For Cd4Te2SeS (Pmm2), the share of Cd replaced by Zn is sought at which the transverse speed of sound equals 1.88 km/s to within 0.03 km/s. Each run uses PBE in VASP. The available settings are limited to 0, 25, 50, 75 and 100 %.

At 75 %, the first run yields 2.05 km/s.

The result is too high. With only one point the direction is unknown, so the next run is at 50 %, giving 1.88 km/s. The result lies within the tolerance, so the search stops here.